Finding a crystal with a target Debye temperature among crystals that contain magnesium

Which of the 13 crystals that contain magnesium has a Debye temperature within 10.00 K of 429.37 K? I calculated the candidates in turn with PW91, using SIESTA.

Listed here is the mean nearest-neighbour distance of each candidate, as obtained in earlier calculations.

| candidate | structure | mean nearest-neighbour distance (Å) |
|---|---|---|
| KMgSb | P4/nmm | 3.18 |
| Mg2SeS | R3m | 2.52 |
| KMgBi | P4/nmm | 3.25 |
| MgSnN2 | R3m | 2.08 |
| KMgP | P4/nmm | 2.92 |
| MgHg2N2 | P-3m1 | 2.33 |
| MgCdTe2 | P3m1 | 2.85 |
| KMgAs | P4/nmm | 3.00 |
| MgZnIn4O8 | F-43m | 2.11 |
| MgO | rock salt | 2.14 |
| Mg2CdSb2 | P-3m1 | 2.94 |
| Mg3P2 | P-3m1 | 2.62 |
| Mg3TeSeS | P3m1 | 2.59 |

The choice of the next candidate is guided by earlier results for crystals that contain magnesium, in which a larger mean nearest-neighbour distance mostly coincided with a lower Debye temperature. The first candidate is KMgBi, with a calculated Debye temperature of 174.89 K. Since the result is below the target, I chose a crystal with a smaller mean nearest-neighbour distance, namely MgCdTe2 (2.85 Å), which gave 161.87 K. This result for MgCdTe2 runs against the expected trend, so the mean nearest-neighbour distance cannot be relied on entirely. Since the result is below the target, I chose a crystal with a smaller mean nearest-neighbour distance, namely MgHg2N2 (2.33 Å), which gave 260.57 K. That is too low, so the next candidate should have a smaller mean nearest-neighbour distance: MgZnIn4O8, at 2.11 Å. It gave 429.69 K. This crystal is accordingly the one that was being looked for, and no further candidates need to be examined.